At what thickness of a film with (11-20) faces does the surface energy of Ga2CO (R3m) reach 1.284 J/m², to within 0.003 J/m²? We answer this with calculations using PBEsol in VASP 6.6.1. Only the settings 4.9, 6.6, 8.2 and 9.9 Å are open to calculation, so the search proceeds over this list alone.

We begin at 4.9 Å and obtain 1.396 J/m². The value from the first run, made at an extreme setting, is too high. Because no setting lies further out on that side, the search must turn toward the others, and the next run, with 8.2 Å, gives 1.276 J/m². The target therefore lies between the results at 4.9 Å and 8.2 Å, so the next run is at 6.6 Å, which lies between them. It gives 1.284 J/m². Since this is close enough to the target of 1.284 J/m², no further runs are needed.